# Finding the biaxial strain in the (001) plane that gives LaNiCu4 (Cmmm) a chosen volume per atom

Which biaxial strain in the (001) plane gives LaNiCu4 (Cmmm) a volume per atom of 14.28 Å³, within 0.03 Å³? We answer this with PBEsol calculations in VASP. We restrict the search to -3, -2, -1 and 0 %, since these are the only settings at which a run is possible.

We begin at 0 %, which gives 14.79 Å³. So far the result is too high. We know that stretching a crystal usually gives it more volume. This points us to -1 %, and the run there gives 14.62 Å³.

The last two runs, joined by a straight line, put the target at about -3.0 %. We take -3 % as the nearest setting and find 14.27 Å³. The result matches 14.28 Å³ within the tolerance, which ends the search.